The question here is at which biaxial strain in the (001) plane the volume per atom of Ga3SbAs2 (Imm2) reaches 24.10 Å³, within 0.04 Å³. I answered it with PBEsol calculations in VASP 6.6.1. Keep in mind that we can run it at -1.5, -0.75, 0, +0.75 and +1.5 %, and at no other setting.

I started at 0 %, which gave 24.53 Å³. The value so far is too high. Since stretching a crystal usually gives it more volume, the next setting belongs on the side that corrects this, so I tried -0.75 %, which gives 24.32 Å³. Drawing a straight line through the last two results puts the target at roughly -1.54 %. The closest setting I could use was -1.5 %, and it gave 24.12 Å³. This result is close enough to 24.10 Å³, so no further runs are needed. The search took three runs in total.